## Screening crystals of space group P3m1 that contain tellurium for a target elastic constant C11

Which of 12 crystals of space group P3m1 that contain tellurium has an elastic constant C11 of 64 GPa, within 1 GPa? The elastic constant C11 is calculated with PET-OMAD-S in UPET, one candidate at a time. Candidates and their volume per atom, known from earlier calculations:

<table>
<tr><th>candidate</th><th>volume per atom (Å³)</th></tr>
<tr><td>Pb3TeSeS</td><td>29.070</td></tr>
<tr><td>Zn2Cd2TeS3</td><td>23.910</td></tr>
<tr><td>Zn6Te3Se2S</td><td>24.633</td></tr>
<tr><td>Cd6Te3Se2S</td><td>30.509</td></tr>
<tr><td>Zn3TeS2</td><td>21.998</td></tr>
<tr><td>Mg2CdHgTe4</td><td>33.897</td></tr>
<tr><td>CdSnTeSe</td><td>32.924</td></tr>
<tr><td>Cd2HgTe3</td><td>34.386</td></tr>
<tr><td>Zn5CdTe6</td><td>29.017</td></tr>
<tr><td>MgCd2Te3</td><td>33.949</td></tr>
<tr><td>Hg6Te3Se2S</td><td>31.090</td></tr>
<tr><td>Zn2CdHgTe4</td><td>31.169</td></tr>
</table>

Among crystals of space group P3m1 that contain tellurium, a larger volume per atom has mostly gone with a lower elastic constant C11 in earlier results, and the choice follows this.

First: Mg2CdHgTe4, with an elastic constant C11 of 54 GPa. The result falls short, so the search moves to a smaller volume per atom: Zn2CdHgTe4 (31.169 Å³) yields 64 GPa. This is the crystal that was sought, and the search ends.